Which of 10 crystals of three elements has an elastic constant C33 of 93 GPa, within 10 GPa? The elastic constant C33 is calculated with PET-MAD-S 1.6 in UPET 0.3.1, one candidate at a time. Earlier calculations give the mean nearest-neighbour distance of each candidate, listed in the table below.

| candidate | mean nearest-neighbour distance (Å) |
|---|---|
| GePbB12 (P4/mmm) | 1.8686 |
| Ca2AsF (P-3m1) | 2.8576 |
| LiCu3Sn2 (P-3m1) | 2.5185 |
| Si4Ge5C (R3m) | 2.2685 |
| GaIn5Sb6 (P3m1) | 2.7859 |
| K3SI (R3) | 3.1594 |
| HfTaAl2 (P3m1) | 2.8540 |
| IrWO6 (P4/mmm) | 1.8820 |
| Cd2AsCl (R3m) | 2.6032 |
| Y3SiF5 (P-62m) | 2.3125 |

For crystals of three elements, earlier results suggest that the elastic constant C33 tends to be lower when the mean nearest-neighbour distance is larger. We let this guide the search. A calculation for K3SI comes first and yields 16 GPa. We are below the target, so we move to Ca2AsF, with a smaller mean nearest-neighbour distance of 2.8576 Å. Its result is 96 GPa. This crystal meets the requirement, and we stop here after two runs.